Calculations with PBEsol in GPAW 26.7.0 were used to find the strain along [010] under uniaxial stress at which WMo (Amm2) attains a volume per atom of 15.543 Å³, within 0.010 Å³. Only the values -1.5, -0.75, 0, +0.75 and +1.5 % can be sampled in the calculations.

Initially, a value of 15.508 Å³ was obtained at 0 %. The result up to this point was too low. This, together with the fact that stretching a crystal usually gives it more volume, led to +1.5 % being calculated next, and 15.618 Å³ was obtained. By a linear estimate, the target is reached at about +0.48 %. The run at the nearest setting, +0.75 %, yielded 15.563 Å³. Between 0 % and +0.75 %, two neighbouring settings, the target of 15.543 Å³ is passed, but neither result lies within the tolerance. The nearer one belongs to +0.75 % and amounts to 15.563 Å³. On a straight line between the two, the target would be reached at about +0.48 %.